Pressure as a handle on the volume per atom of GaInSbAs (C2/m)

The question here is which pressure brings the volume per atom of GaInSbAs (C2/m) to 20.767 Å³, with a tolerance of 0.080 Å³. The runs were done with PBEsol in VASP 6.6.1. Only the settings 0, 2, 4 and 6 GPa are available for runs.

We start at 0 GPa and obtain 22.446 Å³. The value so far is too high. Since pressure lowers the volume per atom, the next run uses 4 GPa, which gives 21.260 Å³. A straight line through the last two runs reaches the target at about 5.7 GPa. The nearest available setting is 6 GPa, which gives 20.783 Å³. This meets the target of 20.767 Å³ within the tolerance, so no further runs are needed. In total the search took three runs.